# Finding a match for a given band gap in crystals of three elements

Task: find which of 10 crystals of three elements has a band gap of 3.4 eV, within 0.1 eV. The band gap is calculated for one candidate at a time, with LDA in the unnamed plane-wave code.

The table lists the known mean atomic mass of each candidate.

| candidate | structure | mean atomic mass (u) |
|---|---|---|
| BaCu2S2 | Pnma | 65.7 |
| Rb3ClO | Pm-3m | 61.6 |
| RbAuBr3 | cubic perovskite | 104.4 |
| GaAlN2 | P1 | 31.2 |
| SrRu2As2 | I4/mmm | 87.9 |
| TiMoB4 | P6/mmm | 31.2 |
| K2CO3 | P6_3/mmc | 23.0 |
| LaNi2Ge2 | I4/mmm | 80.3 |
| GaAlN2 | Cm | 31.2 |
| GeCN2 | R-3m | 28.2 |

Earlier results for crystals of three elements show that a higher mean atomic mass mostly goes with a smaller band gap. This guides the choice. The first run is on BaCu2S2. It gives 0.9 eV. Too low, so we look for a lower mean atomic mass. K2CO3 has 23.0 u. It gives 3.4 eV. The target was 3.4 eV. This crystal meets it, so the search stops.